# Selection among crystals of space group P-1 of a crystal with a prescribed formation energy

Among 13 crystals of space group P-1, a crystal is sought whose formation energy is -2.01 eV/atom, to within 0.07 eV/atom. For this purpose the formation energy is calculated candidate by candidate with PBEsol using VASP 6.6.1.

Values of the volume per atom are available from earlier calculations for all candidates and are summarised in the following table.

| candidate | volume per atom (Å³) |
|---|---|
| Ge2Sb2Te5 | 29.88 |
| ZnSn3O4 | 17.13 |
| NaMnO2 | 10.69 |
| MgMoH2O5 | 11.70 |
| Sr3Cu2PbO6 | 14.41 |
| TiSnSe4O12 | 14.44 |
| PdPtSe2S2 | 20.98 |
| NaSb3H2O9 | 13.10 |
| Sn3TeSeS2 | 27.24 |
| NaAs3H2O9 | 11.72 |
| NaP3H2O9 | 10.24 |
| VCdBiO6 | 13.35 |
| Na2ZnSnO4 | 11.50 |

Earlier results for crystals of space group P-1 show that those with a larger volume per atom mostly have a higher formation energy. This is used to guide the choice of candidates.

1. For the first candidate, Na2ZnSnO4, the calculation gives -1.71 eV/atom.
2. Since the value exceeds the target, a candidate with a smaller volume per atom is chosen, namely NaP3H2O9 (10.24 Å³). The calculation yields -2.00 eV/atom.

With this, the crystal that was sought has been found.